Our question is simple to state: what biaxial strain in the (11-20) plane brings the density of LiAlO2 (R-3m) to 3.36 g/cm³, to within 0.01 g/cm³? Calculations with PBE in CP2K will tell us. Runs are available at -0.8, 0, +0.8 and +1.6 % and at no other settings.

Our starting point is 0 %, which gives 3.31 g/cm³.

The result is too low, and stretching a crystal usually lowers its density. Following that, we choose -0.8 % for the next run and obtain 3.36 g/cm³. That is within the tolerance, and no further runs are needed.